# Finding the biaxial strain in the (001) plane that gives SrSe (rock salt) a chosen lattice thermal conductivity at 300 K

Let us ask at what biaxial strain in the (001) plane the lattice thermal conductivity at 300 K of SrSe (rock salt) equals 18.7 W/(m K), allowing a tolerance of 0.3 W/(m K). The answer comes from calculations with PBEsol, made in GPAW. Calculations are available only at the following settings: -3.6, -2.4, -1.2 and 0 %.

The first run, at 0 %, gives 15.2 W/(m K). A value that is too low at the very edge of the range leaves only one side to search. Of the settings on that side, −2.4 % comes next. It gives 18.9 W/(m K).

This lies within the tolerance of the target, so the search ends after two runs. Between the runs, interpolation puts the point where the value is exactly 18.7 W/(m K) at about −2.27 %.